For SiGeO4 (P-6m2), we search for the pressure that gives a volume per atom of 19.366 Å³ within 0.050 Å³. The runs use PBEsol in GPAW. Calculations are available only at 0, 2, 4 and 8 GPa.

The first run, at 4 GPa, gives 18.801 Å³. The value so far is too low. Since pressure lowers the volume per atom, the next run uses 0 GPa. It gives 19.332 Å³. The result lies within the tolerance. The search ends after two runs.